A search for a given density among crystals that contain phosphorus

We search 13 crystals that contain phosphorus for a density of 6.1 g/cm³, within 0.1 g/cm³, using r2SCAN calculations in VASP, one candidate after another. For every candidate, the mean atomic mass is already available:

\begin{tabular}{lrr}
\hline
candidate & structure & mean atomic mass (u) \\
\hline
Ca2AuP & Heusler & 77.0 \\
Nb3AsP2 & Cm & 69.3 \\
GaInP2 & P-4m2 & 61.6 \\
In2CdSnAs2P2 & Fmm2 & 84.1 \\
Ag6SbPSe6 & R3 & 91.0 \\
Ag3PSe4 & Pmn2\_1 & 83.8 \\
AlGaInP3 & P3m1 & 50.7 \\
GaIn3P4 & Pm-3m & 67.3 \\
K4BeAsP & R3m & 38.8 \\
Ga4As3P & R3m & 66.8 \\
In6SbAsP4 & C222 & 84.1 \\
In3SbP2 & Pmm2 & 88.0 \\
Be2SiGeAsP3 & P1 & 35.8 \\
\hline
\end{tabular}

For crystals that contain phosphorus, the mean atomic mass and the density mostly rise together in earlier results, with a higher mean atomic mass going with a higher density. The choice below follows this. As a first candidate, GaInP2 gives 4.5 g/cm³. The result is too low, so the search moves to a higher mean atomic mass. For Ag3PSe4, with 83.8 u, the value is 5.7 g/cm³. Too low. A higher mean atomic mass is needed, so Ag6SbPSe6 (91.0 u) is next, giving 6.2 g/cm³. The search among the candidates therefore ends with this crystal, whose result lies within the tolerance.